# Setting the density of TiSi2 (Fddd) by pressure

Calculations with SevenNet-l3i5 in SevenNet are used to locate the pressure at which the density of TiSi2 (Fddd) equals 4.136 g/cm³ to within 0.006 g/cm³. Runs are available only at 0, 1.5, 3 and 4.5 GPa.

Run 1 at 0 GPa: 4.064 g/cm³. The last result is too low. Given that pressure raises the density, the search continues with 3 GPa. The result there is 4.140 g/cm³. The search is complete after two runs, since this value is within the tolerance.